Matching a target band gap within a set of crystals that contain chlorine

This search asks which of 11 crystals that contain chlorine reaches a band gap of 2.29 eV, within 0.09 eV. The band gap is computed for a single candidate at each step, with HSE06@PBE in GPAW. The crystal structures were relaxed beforehand with PBE+D3(BJ).

For every candidate, the mean atomic mass is already known and listed here.

| candidate | structure | mean atomic mass (u) |
|---|---|---|
| BiCl3 | P-3 | 78.8 |
| SbCl3 | R-3 | 57.0 |
| PdPtCl4 | Pc | 73.9 |
| Sb2PI2Cl | Pmc2_1 | 94.0 |
| Bi4Se3SCl4 | Pm | 103.9 |
| Bi2BrClO2 | Imma | 94.2 |
| YTaCl8 | P2 | 55.3 |
| Si2GePb3Cl18 | R32 | 57.9 |
| CdHgCl4 | C2/m | 75.8 |
| CaMgCd2Cl8 | P2/m | 47.7 |
| InAgCl4 | C2/m | 60.7 |

For crystals that contain chlorine, earlier results suggest a simple guide: a higher mean atomic mass usually comes with a smaller band gap.

For BiCl3, the first candidate, we obtain 4.14 eV. With the result above the target, the next choice is Bi4Se3SCl4, which has a higher mean atomic mass of 103.9 u. Its result is 2.36 eV. That lies close enough to 2.29 eV, so this is the crystal the search was meant to find.